## The band gap across crystals of space group P31m and the search for a chosen value

Which of 8 crystals of space group P31m reaches a band gap of 2.963 eV, within 0.030 eV? To answer this, the band gap is calculated with LDA in SIESTA, one candidate after another. The crystal structures used in these calculations had previously been relaxed with r2SCAN.

The search can draw on the mean atomic mass, known for every candidate and set out in the table below.

```
candidate      mean atomic mass (u)
Al6As5N                          46
In6As5N                          90
HfTaN                           124
Al6AsN5                          26
MgZn2Cd3O6                       49
TiTaN                            81
Zn2CdHg3Se3S3                    98
TaNbN                            96
```

Earlier results for crystals of space group P31m show that those with a higher mean atomic mass mostly have a smaller band gap, and this trend guides the choice of candidates. The first candidate is In6As5N, and its band gap is calculated to be 0.000 eV. This falls short of the target, and the search therefore turns to a crystal with a lower mean atomic mass, namely Al6AsN5 (26 u). Its result is 2.965 eV. This is accordingly the crystal that the search set out to find.